I want the density of Sr2HfSnO6 (I4/m) to come to 6.94 g/cm³, within 0.01 g/cm³, and I search for the strain along [110] under uniaxial stress that achieves this with SevenNet-l3i5 calculations in SevenNet. You can choose among -3, -2, -1 and 0 %, since these are the settings at which runs can be done.

Starting at 0 %, I obtain 6.82 g/cm³. With the value too low, I look at what we know: stretching a crystal usually lowers its density. This points me to −2 %, and that run gives 6.90 g/cm³. The linear estimate from the last two runs is about −3.0 %. I use −3 %, the nearest available setting, which gives 6.94 g/cm³. That is within the tolerance, which ends the search.